Which of 14 bismuth-doped crystals has a change in volume per atom of 2.6 %, within 0.1 %? To answer this, the change in volume per atom was calculated one candidate at a time using PET-OMAD-S in UPET 0.3.1.

The table below gives the distance to the site's neighbours for each candidate, taken from earlier calculations.

```
candidate,crystal structure,defect,mean distance to neighbours (Å)
CdCu2SnSe4,I-42m,"Bi-doped, cell of 32 atoms",2.76
Si5Ge,P-3m1,"Bi-doped, cell of 36 atoms",2.64
Zr3Tl,Pm-3n,"Bi-doped, cell of 32 atoms",3.13
ZrCo6Ge6,P6/mmm,"Bi-doped, cell of 39 atoms",2.55
NbO,Pm-3m,"Bi-doped, cell of 24 atoms",2.29
Pb4TeSe3,Cmmm,"Bi-doped, cell of 32 atoms",3.12
AlCd2AgTe4,Pmm2,"Bi-doped, cell of 32 atoms",2.76
Hf4CoIr3Sb4,P-43m,"Bi-doped, cell of 24 atoms",2.97
SiGe7,P3m1,"Bi-doped, cell of 32 atoms",2.70
Si2Ge3C,P3m1,"Bi-doped, cell of 24 atoms",2.61
Si,C2/m,"Bi-doped, cell of 32 atoms",2.68
TaNbC2,P-6m2,"Bi-doped, cell of 32 atoms",2.33
CdSnSb2,R3m,"Bi-doped, cell of 28 atoms",3.01
Si5Ge7,C2,"Bi-doped, cell of 36 atoms",2.70
```

Since earlier results for bismuth-doped crystals show that a larger distance to the site's neighbours generally comes with a smaller change in volume per atom, this was used as a guide in the search.

I started with Bi-doped CdSnSb2, and its change in volume per atom comes out as 0.9 %. This is too low, so the next candidate should have a smaller distance to the site's neighbours: Bi-doped Si, with a distance to the site's neighbours of 2.68 Å, which gives 2.6 %. This meets the target of 2.6 % within the tolerance, so the search ends with this crystal after two runs.